At which strain along [010] under uniaxial stress does the density of Ta3NbO10 (Pm) come to 6.63 g/cm³, within 0.01 g/cm³? This is found out here by a series of calculations with PBE, carried out in VASP. For this question, the settings at which runs can be carried out are -1, -0.5, 0, +0.5 and +1 %, and no others.

First, the calculation is run at 0 %, giving 6.68 g/cm³. The result obtained so far is too high. This can be corrected by using the fact that stretching a crystal usually lowers its density. On that basis +1 % is chosen, giving 6.63 g/cm³. The required accuracy has been reached, and the search is finished with two runs.